Here we look for a share of Si replaced by Ge that brings the density of ZnSiN2 (R-3m) to 7.086 g/cm³. The tolerance is 0.090 g/cm³. The runs use PBEsol in VASP 6.6.1. Pick from 0, 33.3, 66.7 and 100 %. Those are the only settings we can run.

At 100 %, the first run gives 7.249 g/cm³. The first run sat at one end of the settings, and the value was too high. There is nowhere to go but the other way. So the next run uses 33.3 %, which gives 6.372 g/cm³. The target lies between the results at 33.3 % and 100 %. So the next run is at 66.7 %, between the two. It gives 6.821 g/cm³. The settings 66.7 % and 100 % are neighbours, and the target of 7.086 g/cm³ lies between their results. Neither result is within the tolerance, though. The closest is 100 %, with 7.249 g/cm³. A straight line between the two results reaches the target at about 87 %.